The task is to pick from 11 crystals of space group P3m1 the one whose volume per atom is 22.7 Å³, to within 0.7 Å³. Each candidate in turn is calculated with WC, using Quantum ESPRESSO.

The table gives the known mean atomic mass of each candidate.

```
candidate   mean atomic mass (u)
CaMg2AsP                   38.92
TaWSiC                    101.22
MgZnTe2                    86.22
InAlN2                     42.45
Cd2TeSe                   107.85
Al2InBi3                  132.62
HgCdSe2                   117.74
Zn6TeSe3S2                 68.41
SrMg2AsP                   48.43
BaMg2AsP                   58.37
AlInSbP                    73.63
```

Among crystals of space group P3m1, those with a higher mean atomic mass mostly have a larger volume per atom, according to earlier results. The search follows this.

Starting with Cd2TeSe, we obtain 31.3 Å³.

Since the value is too high, the next candidate has a lower mean atomic mass. That is Zn6TeSe3S2, with 68.41 u. Its result is 22.2 Å³.

The search succeeds with Zn6TeSe3S2, at 22.2 Å³, after two runs.